Data on Sc3InB (Pm-3m): density versus pressure

At which pressure does the density of Sc3InB (Pm-3m) come to 4.65 g/cm³, within 0.03 g/cm³? The question was answered with AM05 calculations carried out in Quantum ESPRESSO. Runs are available at 0, 3, 6 and 12 GPa and at no other settings, which means the setting in question can only be one of these.

The first run, at 0 GPa, gives 4.33 g/cm³. It is known that pressure raises the density. With the current value too low, this pointed the search toward 6 GPa, and the run there gave 4.63 g/cm³. This lies within the tolerance, so the search ends here after two runs.